The density of states near the Fermi level of crystals that contain titanium and the search for a target value

The question is which of 11 crystals that contain titanium has a density of states near the Fermi level within 0.030 states/eV per atom of 0.752 states/eV per atom. Calculations with PBE in FLEUR are made for one candidate after another. The structures were not relaxed at the level used here. They were relaxed beforehand with PBEsol.

The following table lists the mean atomic mass, which is known for every candidate.

| candidate | structure | mean atomic mass (u) |
|---|---|---|
| TiSnN2 | R-3m | 48.6 |
| Ti2GaSi | P6_3/mmc | 48.4 |
| TiWO4 | Cmmm | 49.3 |
| Ti2Mo3 | C2/m | 76.7 |
| Ti4FeCuIr2 | R-3m | 86.9 |
| TiNi | CsCl type | 53.3 |
| ZrTi2N3 | I4/mmm | 38.2 |
| Ti2VCN2 | P3m1 | 31.1 |
| TiNbB | P3m1 | 50.5 |
| TiMoSi2 | Pmm2 | 50.0 |
| TiNbSiGe | Pmm2 | 60.4 |

Within crystals that contain titanium, earlier results show a trend. Those whose mean atomic mass is higher mostly have a density of states near the Fermi level that is higher. This trend guides which candidate is taken next. Beginning with TiNi, the calculated density of states near the Fermi level is 1.364 states/eV per atom. Since the result is too high, Ti2VCN2 is chosen next for its lower mean atomic mass of 31.1 u. It yields 0.444 states/eV per atom. A straight line through the last two points indicates a mean atomic mass of about 38.5 u, and ZrTi2N3, whose mean atomic mass of 38.2 u is the nearest among the rest, returns 0.376 states/eV per atom. The result for ZrTi2N3 runs against the expected trend. Thus the mean atomic mass is not the only factor. Since the result is too low, TiNbB is chosen next for its higher mean atomic mass of 50.5 u. It yields 0.729 states/eV per atom. This crystal is therefore the one that was sought.